I search 11 crystals that contain lanthanum for a volume per atom of 12.5 Å³, allowing 0.2 Å³. One candidate at a time, I compute the volume per atom with MACE-MPA-0 in MACE. Below is the mean atomic mass of every candidate, known before the search.

| candidate | structure | mean atomic mass (u) |
|---|---|---|
| LaAl2C | P6_222 | 51.22 |
| LaTaGe2O8 | I-4m2 | 49.43 |
| La3AlO6 | Cm | 53.97 |
| La2ScGaO6 | Fm-3m | 48.85 |
| La3TiAl2O9 | Cmmm | 44.17 |
| NaLaSn2O6 | P4/mmm | 49.53 |
| NaLaTa2O6 | Fm-3m | 61.98 |
| LaSiO | R-3m | 61.00 |
| La2Zr3ZnO10 | I-4m2 | 48.55 |
| La3YTa2Nb2O16 | C2 | 54.56 |
| LaMnO3 | R-3c | 48.37 |

In earlier results for crystals that contain lanthanum, the volume per atom is mostly larger when the mean atomic mass is higher. This tells me which candidate to try.

I start with LaAl2C, whose volume per atom comes out as 17.2 Å³.

Too high. I move to a lower mean atomic mass and choose La3TiAl2O9 (44.17 u), which gives 11.5 Å³.

To bring the value up I need a higher mean atomic mass, so I calculate LaMnO3 (48.37 u) and find 12.5 Å³.

This crystal is the answer, and I need no further candidates.